## Finding the biaxial strain in its plane that gives Ge2BiSb3Te8 (single layer) a chosen film height

The task is to find the biaxial strain in its plane at which Ge2BiSb3Te8 (single layer) has a film height of 11.23 Å, within 0.01 Å, using r2SCAN in GPAW 26.7.0. Calculations are available only at 0, +0.75, +1.5 and +2.25 %.

The search starts at +1.5 %, which gives 11.08 Å.

The result lies below the target, and one run cannot tell which way to move. Trying 0 % gives 11.23 Å. At 0 %, with 11.23 Å, the target of 11.23 Å is met after two runs.